Which of 15 crystals of two elements has a longitudinal speed of sound of 3.988 km/s, within 0.200 km/s? We calculate the longitudinal speed of sound for one candidate at a time with PBEsol in VASP. For each candidate, the volume per atom is available from previous calculations and is listed below.

| candidate | volume per atom (Å³) |
|---|---|
| BaGe2 (CdI2 type) | 26.9 |
| Hf3N4 (Fd-3m) | 12.9 |
| InBr (CsCl type) | 29.1 |
| SrCl2 (fluorite) | 27.6 |
| Pd5Mo (P-62m) | 14.5 |
| SnO2 (Pbca) | 12.8 |
| IrRu (WC type) | 13.7 |
| LaCl3 (P6_3/m) | 25.7 |
| AuSn (R-3m) | 22.3 |
| Cr3Mo (Fm-3m) | 12.2 |
| Al2Se3 (R-3c) | 20.4 |
| Os7Re (P-6m2) | 14.0 |
| PbCl2 (fluorite) | 27.6 |
| Al5Co (I4/mcm) | 15.2 |
| LaI (NiAs type) | 31.3 |

Among crystals of two elements, a larger volume per atom has mostly gone together with a lower longitudinal speed of sound in earlier results. This helps us decide which candidate to try. Al2Se3 goes first, with a longitudinal speed of sound of 5.360 km/s. The result is above the target, so we pick a crystal with a larger volume per atom. BaGe2, at 26.9 Å³, gives 3.934 km/s. Its value matches the target of 3.988 km/s within the tolerance, so this is the crystal the search was meant to find.